**Screening crystals that contain cadmium by band gap**

Which of 11 crystals that contain cadmium has a band gap of 3.9 eV, within 0.1 eV? Candidates are calculated one at a time with LDA using Quantum ESPRESSO. The crystal structures were relaxed with PBE before these calculations.

For every candidate, the mean atomic mass is already available. The list follows.

| candidate | mean atomic mass (u) |
|---|---|
| Li6CdCl8 (Fm-3m) | 29 |
| CdSe (NiAs type) | 96 |
| MgCdSeS (P3m1) | 62 |
| ZrCd (P4/nmm) | 102 |
| Li2CdGeO4 (C222_1) | 33 |
| Cd2Pb2Te2SeS (Pm) | 126 |
| Zn3Cd2TeS4 (R3m) | 68 |
| Cd7Te6Se (R-3m) | 117 |
| CdTe (wurtzite) | 120 |
| In2CdO4 (spinel) | 58 |
| CaCdGeSe3 (P-6) | 77 |

The choice of candidate relies on earlier results for crystals that contain cadmium. In those results, the band gap is mostly smaller where the mean atomic mass is higher. The search starts with CdSe. The result is 0.0 eV. The value falls short of the target. The search moves to a lower mean atomic mass. Li6CdCl8 has 29 u and gives 3.8 eV. Li6CdCl8 meets the target with 3.8 eV.